This section follows a search among 11 point defects in crystals that contain zirconium for a change in volume per atom of -1.4 %, within 0.2 %, in which the candidates are calculated one at a time with PBE+D3(BJ) in GPAW. The distance to the site's neighbours of each candidate is already known from earlier calculations and is listed in the following table.

| candidate | crystal structure | defect | mean distance to neighbours (Å) |
|---|---|---|---|
| ZrSeS | P3m1 | As-doped, cell of 27 atoms | 2.6916 |
| ZrHfTe3Se | P3m1 | As-doped, cell of 36 atoms | 2.6318 |
| ZrCl3 | P6_3/mcm | Ta-doped, cell of 24 atoms | 2.4799 |
| ZrHf3SeS7 | Cm | V-doped, cell of 24 atoms | 2.4300 |
| ZrHf2S6 | P-3m1 | Se-doped, cell of 36 atoms | 2.6658 |
| ZrTi2S6 | P-3m1 | V-doped, cell of 36 atoms | 2.3883 |
| ZrHfSeS3 | P3m1 | Br-doped, cell of 24 atoms | 2.7778 |
| ZrHf3Se4S4 | P3m1 | P-doped, cell of 36 atoms | 2.5282 |
| Zr2HfSeS5 | P3m1 | As-doped, cell of 36 atoms | 2.7293 |
| ZrSnSe2S2 | P3m1 | Br-doped, cell of 24 atoms | 2.8752 |
| ZrMoS4 | P-6m2 | As-doped, cell of 24 atoms | 2.7661 |

Earlier results for point defects in crystals that contain zirconium show that those with a larger distance to the site's neighbours mostly have a larger change in volume per atom as well, and this guides the choice among the candidates. Taking As-doped ZrMoS4 as the first candidate, we obtain a change in volume per atom of -0.1 %. As the last result is too high, we move to As-doped ZrHfTe3Se, whose distance to the site's neighbours is smaller at 2.6318 Å, and obtain -0.7 %. Taking the last two results as lying on a straight line, one expects the target near a distance to the site's neighbours of 2.4751 Å. We therefore calculate Ta-doped ZrCl3, whose distance to the site's neighbours of 2.4799 Å is the closest left, and obtain -1.5 %. That agrees with -1.4 % within the tolerance, so this crystal is the one we were looking for.